For OsS2 (Pnnm), the thickness of a film with (100) faces is sought that gives a mean nearest-neighbour distance of 2.257 Å to within 0.003 Å. Each setting is evaluated with PBEsol in Quantum ESPRESSO. Because the runs were restricted to 4.5, 9, 13.5 and 18 Å, intermediate settings are not considered here.

The first run, at 18 Å, gives 2.272 Å. Because the opening run at the extreme end of the range already produced a value above the target, the search could move in one direction only. At 9 Å the result was 2.226 Å.

With the target enclosed by the values at 9 Å and 18 Å, a run at the intermediate setting 13.5 Å follows. The result is 2.256 Å. Since the target of 2.257 Å is met within the tolerance, the search stops here.

The following table collects every run described in this article, arranged in the sequence in which it was performed.

| thickness (Å) | mean nearest-neighbour distance (Å) |
|---|---|
| 18 | 2.272 |
| 9 | 2.226 |
| 13.5 | 2.256 |